The aim is to find the pressure at which Hf2TiPb3O9 (P4/mmm) has a lattice parameter c of 12.020 Å, to within 0.010 Å. Calculations were performed with MS2 using VASP 6.6.1. Results exist for the settings 0, 4, 8 and 12 GPa only. Intermediate settings were not computed.

The first run, at 0 GPa, gives 12.096 Å. As pressure usually shortens the lattice parameters, and the value obtained so far was too high, the search continued with 4 GPa. The result was 12.014 Å. With this result the target of 12.020 Å is met within the tolerance, and the search ends.